## Band gap of HfSnTe2Se2 (C2) as a function of strain along [100] under uniaxial stress

For HfSnTe2Se2 (C2), we searched for the strain along [100] under uniaxial stress at which the band gap equals 0.98 eV to within 0.01 eV, using GLLB-SC as implemented in GPAW. All structures were taken from an earlier relaxation with r2SCAN. Runs could be performed only at -1.5, -0.75, 0, +0.75 and +1.5 %.

Starting at 0 %, we obtain 1.06 eV.

This is too high, and a single run does not show in which direction to move, so a second run was made at -0.75 %. It gives 1.02 eV.

A straight line through the last two runs reaches the target at about -1.50 %. The nearest available setting is -1.5 %, which gives 0.98 eV.

This is within the tolerance, so the search is complete.